Dependence of the minimum direct gap of MgZnO2 (P3m1) on pressure

The question is which pressure brings the minimum direct gap of MgZnO2 (P3m1) to 1.74 eV, within 0.01 eV. It is answered by PBEsol calculations carried out with FLEUR. Runs are available at 0, 1.5, 3 and 6 GPa and at no intermediate or further settings.

A first run at 6 GPa results in 1.82 eV. The first run used a setting at one end of the available range, and the result was too high. Only settings on one side are therefore left, and 1.5 GPa was run next. It gave 1.74 eV. This meets the target within the tolerance. The search stops here, with two runs made in total.